For LaAlO3 (I4/mcm), the biaxial strain in the (001) plane is sought at which a band gap of 3.774 eV is obtained, with a tolerance of 0.010 eV. All runs were carried out with revTPSS in VASP. The geometries were not relaxed in these calculations but had been optimized earlier with PBE. Only the settings 0, +1, +2 and +3 % could be sampled in the runs.

Starting at +2 %, the calculation yields 3.697 eV. A second run is required because the first value lies below the target and a single point does not indicate the direction. At 0 %, 3.496 eV is obtained. Assuming a linear dependence between the last two points, the target would be reached at about +2.8 %. At +3 %, the nearest setting available, 3.770 eV is obtained. This is within the tolerance of the target, 3.774 eV, and the search was ended after three runs.